Goal for RuSi (CsCl type): find the strain along [110] under uniaxial stress that gives a volume per atom of 12.688 Å³, to within 0.006 Å³. Runs are done in Quantum ESPRESSO at the PBE level. We can set up runs at -1.5, -0.75, 0, +0.75 and +1.5 % and at no other setting.

Starting at 0 %, the calculation gives 12.646 Å³. Current value too low. As stretching a crystal usually gives it more volume, +0.75 % is the setting to try now. It gives 12.674 Å³. Not yet at the target, though the trend is right. At +1.5 % the result is 12.704 Å³. Neither +0.75 % nor +1.5 % comes within the tolerance, though 12.688 Å³ lies between their results and no setting lies between them. Nearest: +0.75 %, with 12.674 Å³. Drawing a straight line between the results gives about +1.10 %.

The table gives every run from this search, in order of execution.

\begin{tabular}{lr}
\hline
strain (\%) & volume per atom (Å³) \\
\hline
0 & 12.646 \\
0.75 & 12.674 \\
1.5 & 12.704 \\
\hline
\end{tabular}